## Finding the pressure that gives P4S5 (P2_1/m) a chosen lattice parameter b

This section finds the pressure at which P4S5 (P2_1/m) has a lattice parameter b of 10.8440 Å, within 0.0300 Å. The runs use r2SCAN+D3(BJ) in VASP 6.6.1. The available runs are limited to 0, 1, 2 and 3 GPa.

The first setting is 2 GPa. It gives 10.4211 Å.

So far the value is too low. It is known that pressure usually shortens the lattice parameters. The search therefore moves to 1 GPa, which gives 10.5955 Å.

A linear estimate from the last two runs puts the target near −0.4 GPa. The closest available setting is 0 GPa, which gives 10.8484 Å.

That is within the tolerance, so no further run is needed.